This search covers 12 crystals that contain aluminium and targets an effective electron mass of 0.37 mₑ within 0.03 mₑ. The effective electron mass is calculated for each candidate in turn, with r2SCAN in GPAW. The table below lists the band gap for every candidate, taken from earlier calculations.

```json
[
  {"candidate": "Y2AlIn3N6 (Amm2)", "band gap (eV)": 0.93},
  {"candidate": "AlIn3O6 (R-3)", "band gap (eV)": 2.36},
  {"candidate": "LuAlO3 (P6_3/mmc)", "band gap (eV)": 4.20},
  {"candidate": "Lu2ScAlO6 (I4/m)", "band gap (eV)": 4.19},
  {"candidate": "GaAlN2 (Cm)", "band gap (eV)": 3.56},
  {"candidate": "Y3Sc2AlN6 (Cm)", "band gap (eV)": 0.73},
  {"candidate": "LaTiAlPbO6 (F-43m)", "band gap (eV)": 2.89},
  {"candidate": "AlF3 (ReO3 type)", "band gap (eV)": 8.54},
  {"candidate": "ScAlP2 (P3m1)", "band gap (eV)": 1.98},
  {"candidate": "Al4As3P (I-42m)", "band gap (eV)": 1.73},
  {"candidate": "AlGaInN3 (Imm2)", "band gap (eV)": 1.60},
  {"candidate": "LuYAl2O6 (R3)", "band gap (eV)": 4.85}
]
```

In earlier results for crystals that contain aluminium, candidates with a larger band gap were mostly those with a larger effective electron mass. This informs which one we try next. AlF3 comes first, and its effective electron mass is 0.56 mₑ. The result is above the target. Next is LuYAl2O6, with a smaller band gap of 4.85 eV, giving 0.49 mₑ. The value is above the target. The next candidate should have a smaller band gap. LuAlO3 has 4.20 eV, and it gives 0.38 mₑ. That matches the target of 0.37 mₑ, so this is the crystal sought.